Selecting from crystals that contain chlorine by band gap

Target: a band gap of 3.157 eV within 0.200 eV, among 11 crystals that contain chlorine. Each candidate is calculated in turn with PBEsol+D3(BJ) in GPAW. Prior structure relaxation: PBE+D3(BJ).

Each candidate with its mean atomic mass, known beforehand:

```json
[
  {"candidate": "In4I3Cl", "structure": "P3m1", "mean atomic mass (u)": 109.43},
  {"candidate": "AlAgBr2Cl2", "structure": "Cm", "mean atomic mass (u)": 60.93},
  {"candidate": "GaCuAsCl", "structure": "R3m", "mean atomic mass (u)": 60.91},
  {"candidate": "Ca2CdSnCl8", "structure": "P4mm", "mean atomic mass (u)": 49.57},
  {"candidate": "LiAlBr2Cl2", "structure": "Cm", "mean atomic mass (u)": 44.10},
  {"candidate": "AlAuBr2Cl2", "structure": "Cm", "mean atomic mass (u)": 75.78},
  {"candidate": "Mg2CdCl6", "structure": "C2/m", "mean atomic mass (u)": 41.52},
  {"candidate": "MgHgCl4", "structure": "P-4m2", "mean atomic mass (u)": 61.12},
  {"candidate": "AlCl3", "structure": "C2/m", "mean atomic mass (u)": 33.33},
  {"candidate": "CaHgCl4", "structure": "P-4m2", "mean atomic mass (u)": 63.74},
  {"candidate": "AlCuBr2Cl2", "structure": "Cm", "mean atomic mass (u)": 53.54}
]
```

For crystals that contain chlorine, earlier results link a higher mean atomic mass mostly to a smaller band gap. The choice of candidates follows this. Starting with AlAgBr2Cl2: band gap 2.323 eV. Below the target, so a lower mean atomic mass is tried next. Ca2CdSnCl8, at 49.57 u, gives 1.790 eV. Contrary to the rule of thumb, Ca2CdSnCl8 moved the result away from the target. Something besides mean atomic mass matters here. The search goes on. Since the target is undershot, the next candidate is AlCl3, whose mean atomic mass is lower at 33.33 u, and it returns 5.045 eV. Linear estimate: mean atomic mass of about 42.75 u. Closest remaining candidate Mg2CdCl6 (41.52 u) gives 4.021 eV. A straight line through the last two results gives a mean atomic mass of about 48.43 u. The nearest candidate left, LiAlBr2Cl2 with 44.10 u, gives 3.202 eV. Close enough to 3.157 eV, so this is the crystal sought.